# Searching crystals that contain aluminium for a target minimum direct gap

This search looks for a minimum direct gap of 2.9 eV, within 0.1 eV, among 14 crystals that contain aluminium, calculating one candidate at a time with MS2 in VASP 6.6.1. The mean nearest-neighbour distance of every candidate is known from earlier calculations:

| candidate | structure | mean nearest-neighbour distance (Å) |
|---|---|---|
| AlIn7As8 | Pmm2 | 2.5903 |
| Al5AgSe8 | F-43m | 2.4784 |
| NbAlPb2O6 | Pmm2 | 2.0189 |
| AlN | wurtzite | 1.8853 |
| GaAlAs2 | P-4m2 | 2.4522 |
| GaAlSb2 | P-4m2 | 2.6543 |
| LaAlO3 | cubic perovskite | 2.0431 |
| Al2GaSb2As | P3m1 | 2.5499 |
| ScAlP2 | P3m1 | 2.4194 |
| GaAlN2 | R3m | 1.8956 |
| ScAlN2 | Pmmn | 2.0727 |
| AlGa2As3 | I-4m2 | 2.4516 |
| YAlO3 | P3m1 | 1.9554 |
| AlBP2 | R3m | 2.0777 |

Earlier results for crystals that contain aluminium show that a larger mean nearest-neighbour distance mostly goes with a smaller minimum direct gap. This guides the choice. The search starts with AlBP2, which gives 2.2 eV. Too low, so the search moves to a smaller mean nearest-neighbour distance and takes GaAlN2 (1.8956 Å), which yields 2.9 eV. This is the crystal the search was looking for.